The question is which biaxial strain in the (001) plane gives Cu3AgO2 (Cmce) a minimum direct gap of 0.646 eV, within 0.006 eV. Runs at several settings with r2SCAN+D3(BJ) in VASP answer it. The structures used here come from an earlier relaxation with r2SCAN. For reference, the available settings are -2, -1, 0, +1 and +2 %, and no others.

Starting at 0 %, the calculation gives 0.703 eV. Since the result is too high and the direction is not yet known, the next run is at -1 %. It yields 0.673 eV. A straight line through the last two runs reaches the target at about -1.9 %. The nearest available setting is -2 %, which gives 0.645 eV. That is close enough to the target of 0.646 eV, and the search stops here.

All runs described so far appear in the following table, in the order they were carried out.

```
strain (%),minimum direct gap (eV)
0,0.703
-1,0.673
-2,0.645
```